The target is a mean nearest-neighbour distance of 2.5423 Å for HfSnS4 (P3m1). A deviation of up to 0.0006 Å is acceptable. We change the shear strain between [1-100] and [11-20] and calculate with r2SCAN+D3(BJ) in VASP 6.6.1. Keep in mind that only a few settings are available. They are 0, +0.75, +1.5 and +2.25 %.

Our starting point is 0 %. There the calculation gives 2.5506 Å. The first run sat at one end of the range of settings, and its result came out too high. That leaves settings on one side only. The next run, at +0.75 %, gives 2.5461 Å. Draw a straight line through the last two runs. It reaches the target at about +1.38 %. The nearest available setting is +1.5 %, which gives 2.5421 Å. This value lies within the tolerance. The search ends after three runs.

Let us gather all the runs in one place. The table below shows them in the order they were made.

| strain (%) | mean nearest-neighbour distance (Å) |
|---|---|
| 0 | 2.5506 |
| 0.75 | 2.5461 |
| 1.5 | 2.5421 |